Finding a crystal with a target effective electron mass among crystals of two elements

The question is which of 12 crystals of two elements has an effective electron mass of 0.27 mₑ, within 0.02 mₑ. The effective electron mass was calculated for one candidate at a time, with PBE in Quantum ESPRESSO. Before these calculations, the structures were relaxed with a different method, PBEsol. For each candidate, the band gap from earlier calculations is as follows.

```
candidate  structure  band gap (eV)
CdS         wurtzite            1.2
HfO2        P4_2/mnm            4.1
GeO2          P6_222            3.3
Si2Ge          P-3m1            0.6
SiC         wurtzite            2.3
Y2O3            Ia-3            4.3
In2Te5          I4/m            0.8
La2O3           Ia-3            3.6
ZrO2        P4_2/nmc            4.1
Si3Ge5           R3m            0.5
Nb2O5           C2/c            2.6
YF3        ReO3 type            7.3
```

The choice of the next candidate is guided by earlier results for crystals of two elements, in which a larger band gap mostly coincided with a larger effective electron mass.

For the first candidate, YF3, the effective electron mass comes out as 0.66 mₑ. The value is too high. Moving to a smaller band gap, the next candidate was Y2O3, with 4.3 eV, and it gave 0.54 mₑ. That is too high, so the next candidate should have a smaller band gap: Nb2O5, at 2.6 eV. It gave 1.23 mₑ. The result for Nb2O5 moved away from the target, against the rule of thumb, so the band gap is evidently not all that counts. Since the result is above the target, I chose a crystal with a smaller band gap, namely Si3Ge5 (0.5 eV), which gave 0.27 mₑ. This is the crystal in question, and the search ends after four runs.